## Which biaxial strain in the (100) plane gives the target strain normal to the plane in NaLiAl2O4 (Pc)

The question is what biaxial strain in the (100) plane brings the strain normal to the plane of NaLiAl2O4 (Pc) to -0.73 %, give or take 0.09 %. It is settled by MACE-MPA-0 calculations in MACE. Calculations are limited to -2, -1, +1 and +2 %.

First run at +2 %: the result is -0.99 %. So far the result is too low. It is known that a crystal that is stretched in a plane usually gets thinner across it. The search therefore moves to +1 %, which gives -0.56 %. No available setting reaches -0.73 % within the tolerance. The target sits between the neighbouring settings +1 % and +2 %, and a straight line between their results meets it at about +1.4 %. The nearer of the two is +1 %, which gives -0.56 %.